The question is this. At which share of In replaced by Al does the density of In4SbAs2P (Cmmm) reach 6.503 g/cm³, within 0.100 g/cm³? We answer it with calculations using PET-OMat-S in UPET 0.3.1. The available settings are limited to 0, 25, 50, 75 and 100 %. Other settings cannot be computed.

The first run, at 50 %, gives 5.530 g/cm³.

That is too low. One run does not show which way to go, so a second run follows at 25 %. It gives 6.005 g/cm³.

Still short of the target, we push on in the same direction. At 0 % the value is 6.493 g/cm³.

The result lies within the tolerance, so no further runs are needed.